## Selecting from crystals that contain gallium by band gap

The target is a band gap of 3.16 eV within 0.10 eV. Candidates are 11 crystals that contain gallium, calculated successively with r2SCAN in the unnamed code. The underlying crystal structures were obtained by relaxation with PBEsol. For guidance, the mean atomic mass of each candidate is listed:

| candidate | mean atomic mass (u) |
|---|---|
| AlGa4InAs2P4 (Cm) | 58 |
| Ga2O3 (Ia-3) | 37 |
| Y2AlGaPd8 (Cmmm) | 94 |
| CeGaNi2As (I4mm) | 80 |
| Sc2AlGaO6 (Cm) | 28 |
| NbMnGaCo (F-43m) | 69 |
| Mg14GaMo (Amm2) | 32 |
| ScGaO3 (Cm) | 33 |
| InGaZnO4 (R3m) | 45 |
| NbGa6W2 (C222) | 98 |
| AlGaNi4Re2 (C2/m) | 88 |

Earlier results show that crystals that contain gallium with a higher mean atomic mass mostly have a smaller band gap. The selection follows this trend.

For Sc2AlGaO6, the first candidate, the band gap is 3.50 eV. The result exceeds the target. Next is ScGaO3, with a higher mean atomic mass of 33 u, which yields 3.53 eV. ScGaO3 departs from the expected trend, moving away from the target. Factors beyond the mean atomic mass matter, and the search continues. Since the value lies above the target, we turn to Ga2O3, whose mean atomic mass is higher at 37 u. It gives 3.18 eV. This crystal is the one sought, and the search ends.